This section records a search among 12 crystals that contain antimony for one with a density of 4.481 g/cm³, with a tolerance of 0.090 g/cm³. Candidates are calculated one after another with PBEsol using the unnamed plane-wave code. The table below gives the known mean atomic mass of each candidate.

| candidate | structure | mean atomic mass (u) |
|---|---|---|
| GaIn5SbAs5 | P3m1 | 95.02 |
| GaIn3Sb4 | Amm2 | 112.65 |
| TaNbSb2 | Imm2 | 129.34 |
| Ga6Sb4AsP | Cm | 84.27 |
| NbSbO4 | I-4m2 | 46.44 |
| In2SbAs | P3m1 | 106.58 |
| Al2In3SbN4 | Cm | 57.62 |
| Li8Ag4BiSb3 | P-43m | 66.33 |
| TaSbO4 | Cmmm | 61.12 |
| MgSb2O6 | C2/m | 40.42 |
| VNiSbO6 | Cc | 36.38 |
| TaSbS2 | P-6m2 | 91.71 |

Earlier results for crystals that contain antimony show that those with a higher mean atomic mass mostly have a higher density. This trend, which holds for crystals that contain antimony, guides the choice of candidates. The search starts with Ga6Sb4AsP, which gives 5.397 g/cm³. This is too high, so the next candidate has a lower mean atomic mass: Li8Ag4BiSb3, with 66.33 u. It gives 6.155 g/cm³. This goes against the rule of thumb: Li8Ag4BiSb3 lies further from the target, showing that mean atomic mass is not the whole story. The search goes on. Since the result exceeds the target, VNiSbO6 is chosen next for its lower mean atomic mass of 36.38 u. Its value is 4.447 g/cm³. The crystal sought has therefore been found, after three runs.